### Adjusting pressure to reach a target lattice parameter a in TiNb4CN4 (R3m)

This search looks for the pressure that brings the lattice parameter a of TiNb4CN4 (R3m) to 3.073 Å within 0.001 Å. All runs use r2SCAN in the unnamed code. The available settings are 0, 2.5, 5 and 7.5 GPa, and runs at settings in between are not possible.

A first run at 5 GPa comes out at 3.081 Å.

Our value at this stage is too high, and pressure usually shortens the lattice parameters. The next setting is therefore 7.5 GPa, with a result of 3.073 Å. Here the result falls within the tolerance around the target 3.073 Å, and the search ends.